**Searching crystals that contain nickel for a target mean nearest-neighbour distance**

This search goes through 11 crystals that contain nickel to find one with a mean nearest-neighbour distance of 2.0167 Å within 0.0200 Å. Candidates are calculated one by one using r2SCAN+rVV10 in VASP.

Before starting, here is the mean atomic mass of every candidate, taken as known.

| candidate | mean atomic mass (u) |
|---|---|
| ScNi2 (cubic Laves) | 54.11 |
| Ni2RuSi6 (I4/mmm) | 43.00 |
| NiO2 (fluorite) | 30.23 |
| Hf2NbNiSi4 (Pm) | 77.61 |
| NiTe2 (CdI2 type) | 104.63 |
| Zr3Ni2PdSi3 (P3m1) | 64.64 |
| NbCo2Ni (P4/mmm) | 67.37 |
| CrNi2Se4 (P-42m) | 69.32 |
| Nb2Al3Ni (P6_3/mmc) | 54.24 |
| Ni2P2Se3S3 (R3) | 51.24 |
| Ni2IrSi6 (I4/mmm) | 53.12 |

For crystals that contain nickel, earlier results suggest that the mean atomic mass and the mean nearest-neighbour distance rise together: a higher mean atomic mass mostly means a larger mean nearest-neighbour distance. The choice of candidate follows this rule.

Our first candidate, Nb2Al3Ni, gives a mean nearest-neighbour distance of 2.5722 Å. To bring the result down, we choose NiO2, whose mean atomic mass of 30.23 u is lower. Its result is 2.0134 Å. This crystal meets the target of 2.0167 Å within the tolerance, so we stop after two runs.